Using LDA in VASP, the lattice parameter c was computed candidate by candidate to find, among 10 crystals of space group Aem2, one at 13.4055 Å within 0.0600 Å.

The mean atomic mass, already known for every candidate, is listed in the following table.

| candidate | mean atomic mass (u) |
|---|---|
| Be2SiSnN4 | 27.61 |
| Sc2CdS4 | 47.22 |
| TaNbW2Mo2 | 138.91 |
| In4Sb2AsP | 101.09 |
| CaCeCuO4 | 43.96 |
| ZnSnP2 | 61.51 |
| Hg2GeSe4 | 112.81 |
| CaCeCoO4 | 43.30 |
| SiGe5Sn2 | 78.58 |
| GaInAg2Te4 | 113.84 |

Candidates were chosen according to earlier findings for crystals of space group Aem2, in which a higher mean atomic mass mostly accompanied a larger lattice parameter c.

1. The calculation for CaCeCuO4, the first candidate, yielded 12.0152 Å.
2. Since the value fell short of the target, the next candidate was chosen with a higher mean atomic mass. The calculation for In4Sb2AsP (101.09 u) yielded 12.3363 Å.
3. This result was too low, so a crystal with a higher mean atomic mass was taken next: TaNbW2Mo2, with 138.91 u, gave 13.3921 Å.

This value fell within the tolerance, so the crystal was accepted and the search was concluded.